Candidates for a target maximum zone-centre phonon frequency without LO shift among crystals of space group P3m1

Question: which of 10 crystals of space group P3m1 has a maximum zone-centre phonon frequency without LO shift of 1098.3 cm⁻¹, within 30.0 cm⁻¹? The maximum zone-centre phonon frequency without LO shift is calculated with MACE-MPA-0+D3(BJ) in MACE 0.3.16, one candidate at a time.

Candidates and their known mean atomic mass:

```json
[
  {"candidate": "Al4Te2SeS", "mean atomic mass (u)": 59},
  {"candidate": "Zn3Cd3Se5S", "mean atomic mass (u)": 80},
  {"candidate": "HfSi2SnO8", "mean atomic mass (u)": 40},
  {"candidate": "VSnS4", "mean atomic mass (u)": 50},
  {"candidate": "ZnHgS2", "mean atomic mass (u)": 83},
  {"candidate": "HfTiSi2C4", "mean atomic mass (u)": 41},
  {"candidate": "Ga5InAs6", "mean atomic mass (u)": 76},
  {"candidate": "Si3CO8", "mean atomic mass (u)": 19},
  {"candidate": "In6SbAs2P3", "mean atomic mass (u)": 88},
  {"candidate": "Zn2Cd4SeS5", "mean atomic mass (u)": 68}
]
```

The selection uses a trend seen in earlier results for crystals of space group P3m1: a higher mean atomic mass mostly comes with a lower maximum zone-centre phonon frequency without LO shift.

The first candidate is HfTiSi2C4. Its maximum zone-centre phonon frequency without LO shift comes out as 705.4 cm⁻¹.

Since the result falls short of the target, the search turns to Si3CO8, whose mean atomic mass is lower, at 19 u. Its result is 1343.2 cm⁻¹.

Too high. Moving to a higher mean atomic mass, HfSi2SnO8 (40 u) is calculated next and gives 1096.9 cm⁻¹.

With a deviation from 1098.3 cm⁻¹ inside the tolerance, this crystal is the one sought.